Finding a target linear thermal expansion coefficient at 300 K among crystals with the Heusler structure that contain nickel

Among 8 crystals with the Heusler structure that contain nickel, we look for one whose linear thermal expansion coefficient at 300 K equals 11.8 ×10⁻⁶/K within 0.1 ×10⁻⁶/K. VASP calculates the linear thermal expansion coefficient at 300 K at the PBEsol level for one candidate at a time.

The following table gives the bulk modulus of the candidates, taken from earlier calculations.

| candidate | bulk modulus (GPa) |
|---|---|
| HfGaNi2 | 179.62 |
| LiNi2Sn | 125.24 |
| Al2NiMo | 168.35 |
| ScGaNi2 | 147.85 |
| TaAlNi2 | 209.75 |
| ZrInNi2 | 157.00 |
| MgNi2Sn | 129.50 |
| AlGaNi2 | 176.64 |

Among crystals with the Heusler structure that contain nickel, those with a higher bulk modulus mostly have a smaller linear thermal expansion coefficient at 300 K, according to earlier results. We use this to choose the next candidate.

1. The first candidate is LiNi2Sn, with a linear thermal expansion coefficient at 300 K of 13.4 ×10⁻⁶/K.
2. Above target. Next comes ScGaNi2, with a higher bulk modulus (147.85 GPa), and the result is 14.0 ×10⁻⁶/K.
3. ScGaNi2 breaks the rule of thumb and moves the value away from the target. Other factors besides bulk modulus clearly matter, so the search proceeds. To bring the value down, we pick a crystal with a higher bulk modulus, HfGaNi2 at 179.62 GPa. It gives 11.9 ×10⁻⁶/K.

That value meets the target, which identifies this crystal and ends the search.